### Screening sheets that contain oxygen for a target electron affinity

The task is to find, among 11 sheets that contain oxygen, a crystal whose electron affinity is 1.72 eV within 0.20 eV. We use PBE+D3(BJ) in Quantum ESPRESSO and calculate one candidate after the other.

Earlier calculations give the band gap of each candidate, listed in the table below.

| candidate | form | band gap (eV) |
|---|---|---|
| LiBrO4 | single layer | 3.2 |
| AlClO | single layer | 5.8 |
| PbO | 3 layers | 2.2 |
| SnO2 | 2 layers | 2.2 |
| BiClO | 2 layers | 2.7 |
| InClO | single layer | 2.7 |
| LiPH2O2 | single layer | 5.4 |
| LiIO4 | 3 layers | 2.0 |
| AgNO2 | 5 layers | 0.9 |
| Mg4H2O5 | 2 layers | 2.6 |
| MgSn2O3 | single layer | 2.4 |

To choose the next candidate, we use a trend seen in earlier results for sheets that contain oxygen: those with a larger band gap mostly have a smaller electron affinity. For LiIO4, our first candidate, the calculation gives 6.63 eV. The result is above the target. We therefore pick a crystal with a larger band gap, LiPH2O2 (5.4 eV), and get 0.91 eV. The result is below the target. We therefore pick a crystal with a smaller band gap, LiBrO4 (3.2 eV), and get 5.06 eV. The search ends here without a hit. The rule that guided it, combined with what we computed, points to a band gap somewhere from 3.2 eV to 5.4 eV. There is no untried candidate in that interval, so we stop. For the record, the closest result was the one for LiPH2O2, at 0.91 eV.